## The bulk modulus across crystals of space group P-42m and the search for a target value

Using PET-OMat-S in UPET, we calculate the bulk modulus of 11 crystals of space group P-42m one by one until one reaches 48.52 GPa within 4.00 GPa. Previous calculations supply the volume per atom for each candidate, listed here.

| candidate | volume per atom (Å³) |
|---|---|
| Si14SnPb | 22.267 |
| Si5Sn2C | 20.539 |
| Al5In3Au4 | 20.667 |
| GeSnC14 | 7.646 |
| YAl2InN4 | 13.655 |
| Si2Ge5C | 19.627 |
| AlIn7P8 | 25.635 |
| Zn2CdHgS4 | 23.182 |
| In4SbAsP2 | 29.641 |
| LiCuS | 14.387 |
| Ga2FeS4 | 21.182 |

Earlier results for crystals of space group P-42m show that those with a larger volume per atom mostly have a lower bulk modulus. This guides the choice of candidates.

Si5Sn2C comes first and gives 80.50 GPa.

Since the value lies above the target, we choose a larger volume per atom and calculate Zn2CdHgS4 (23.182 Å³), which gives 59.19 GPa.

A linear estimate from the last two results suggests a volume per atom of about 24.505 Å³. Among those left, AlIn7P8 is nearest, at 25.635 Å³. Its result is 61.27 GPa.

AlIn7P8 breaks the rule of thumb, since its result moves away from the target. Other factors besides the volume per atom matter, so the search continues. Since the value lies above the target, we choose a larger volume per atom and calculate In4SbAsP2 (29.641 Å³), which gives 48.42 GPa.

The search therefore ends with this crystal after four runs.